## Finding the right volume per atom among crystals of space group R-3c

Here the search runs over 15 crystals of space group R-3c: the aim is a volume per atom of 11.83 Å³, within 0.10 Å³, and each candidate is calculated on its own with MACE-MPA-0 in MACE.

The candidates and their known values of mean atomic mass are these:

```
candidate,mean atomic mass (u)
CoCO3,23.8
LiBiO3,52.8
TlBO3,52.6
Ca4PdO6,33.0
InBO3,34.7
ScAlO3,24.0
TaAgO3,67.4
HgGeO3,64.2
LaScO3,46.4
YFeO3,38.5
AlInO3,38.0
LaInO3,60.3
LaAlO3,42.8
LaNiO3,49.1
YAlO3,32.8
```

For crystals of space group R-3c, past results indicate that the mean atomic mass and the volume per atom tend to rise together. A higher mean atomic mass therefore points to a larger volume per atom, which informs the next choice. For ScAlO3, the first crystal calculated, the volume per atom is 9.65 Å³. The last result is too low. Going to a higher mean atomic mass means LaAlO3, with 42.8 u, and its result is 11.17 Å³. A linear estimate from the two latest results places the target at about 51.0 u in mean atomic mass. TlBO3, at 52.6 u, is the closest remaining candidate, giving 12.07 Å³. Joining the last two results with a straight line gives a mean atomic mass of about 50.0 u for the target, and among the remaining crystals LaNiO3 (49.1 u) lies nearest. Its result is 11.88 Å³. This is the crystal being sought, so the search ends here.